We vary the thickness of a film with (11-20) faces for GaInAs2 (R3m). The goal is an ionisation energy of 4.969 eV, within 0.004 eV. The calculations use PBEsol in the unnamed code. The calculations can be done only at 4.2, 6.2, 8.3 and 10.4 Å.

The first run is at 4.2 Å. It gives 5.199 eV. The first run sits at one end of the available settings. Its value is too high. Settings on one side remain to be tried. Next comes 6.2 Å, with a result of 4.981 eV. We moved toward the target but did not reach it. We continue to 8.3 Å. This gives 4.971 eV. This result matches 4.969 eV within the tolerance. So the search is complete.